Find one of 9 crystals that contain molybdenum whose bulk modulus is 250 GPa, within 5 GPa. You compute the candidates one after another using PET-OMAD-S in UPET 0.3.1. Earlier calculations give the volume per atom for every candidate. We collect these values in the following table.

```
candidate           volume per atom (Å³)
NbW2Mo (C2/m)                      15.99
WMoSe6 (P4/mmm)                    29.09
W3MoSi8 (P2/m)                     13.35
TaWMo3N5 (P3m1)                    10.10
PtMo (Pmma)                        14.86
CuMo3 (Cu3Au type)                 14.27
WMo5N6 (P-3m1)                      9.81
W2MoSi4Ge2 (Fmm2)                  13.86
WMo (P4/nmm)                       15.52
```

Earlier results for crystals that contain molybdenum show that a larger volume per atom mostly goes with a lower bulk modulus. We use this to choose the next candidate.

First you compute WMoSe6 and get 80 GPa. To raise the value, you take NbW2Mo, with a smaller volume per atom (15.99 Å³), and obtain 251 GPa. The value is close enough to 250 GPa, so this crystal is the answer.